The task is to find, among 14 crystals of space group I4mm, one whose band gap is 0.8 eV within 0.1 eV. The band gap comes from HSE06 calculations in VASP 6.6.1, run for one candidate at a time. The following list gives the mean atomic mass of each candidate, known in advance.

| candidate | mean atomic mass (u) |
|---|---|
| BaCa2PbBiSbS | 112 |
| Ba2Ca2BiAsS | 96 |
| Ba2Ca2BiSbS | 103 |
| Ti2SnPbO6 | 52 |
| Cs2NiBrCl5 | 65 |
| Ba4BiPSe | 124 |
| Ca2Pb2BiSbS | 122 |
| Ba4BiPS | 117 |
| W3MoO12 | 52 |
| LaBiTeO2 | 101 |
| Sr4Cu4Se2SOF4 | 55 |
| Ba4BiPO | 115 |
| Ba2Ca2BiPS | 90 |
| AlInO2 | 43 |

Among crystals of space group I4mm, a higher mean atomic mass has mostly gone with a smaller band gap in earlier results, so the next candidate is chosen accordingly. The first candidate is LaBiTeO2, with a band gap of 1.4 eV. The result is above the target, so I moved to a crystal with a higher mean atomic mass, namely Ba4BiPSe at 124 u. It gives 0.8 eV. That matches the target within the tolerance, so the search stops with this crystal.